# Screening crystals of space group R3m that contain carbon for elastic constant C11

The target is an elastic constant C11 of 128 GPa, within 10 GPa, among 11 crystals of space group R3m that contain carbon. Each candidate is calculated in turn with PET-MAD-S 1.6, using UPET.

From earlier calculations, the formation energy of every candidate is already known:

```
candidate   formation energy (eV/atom)
Hf2Mo2C3N                        -0.72
Ge9C                              0.27
HfMoCN                           -0.90
TaMoSiC                          -0.30
GeSn5C2                           0.59
ScTiCN                           -1.50
Si2Ge3Sn2C                        0.26
TiVC                             -0.66
TiNb3WC5                         -0.60
Y2Hf3PC4                         -0.92
GePb3C4                           1.30
```

In earlier results for crystals of space group R3m that contain carbon, crystals whose formation energy is higher mostly had a lower elastic constant C11. The search follows this rule within the family.

A first calculation, for Hf2Mo2C3N, yields 440 GPa. Since the result exceeds the target, GeSn5C2 follows, its formation energy being higher at 0.59 eV/atom. The result is 89 GPa. Joining the two latest results by a straight line points to a formation energy of roughly 0.44 eV/atom. Ge9C, with 0.27 eV/atom, is nearest among those left and yields 134 GPa. The search ends here, since this crystal meets the target of 128 GPa.